## Adjusting the strain along [010] under uniaxial stress to set the minimum direct gap of Sn2TeS3 (C2)

In this section, the strain along [010] under uniaxial stress was sought at which the minimum direct gap of Sn2TeS3 (C2) reached 1.500 eV to within 0.005 eV. The runs were made with AM05 in SIESTA 5.4.2. The atomic positions and cells had been relaxed with r2SCAN before the present calculations were made. Calculations could be performed at -2.4, -1.6, -0.8 and 0 %, and at these settings alone.

The value obtained in the first run, at -1.6 %, was 1.536 eV. As the result lay above the target and the direction was not yet known, a second run was made at -2.4 %. This gave 1.502 eV. Since the value was within the tolerance, the search concluded, having required two runs in all.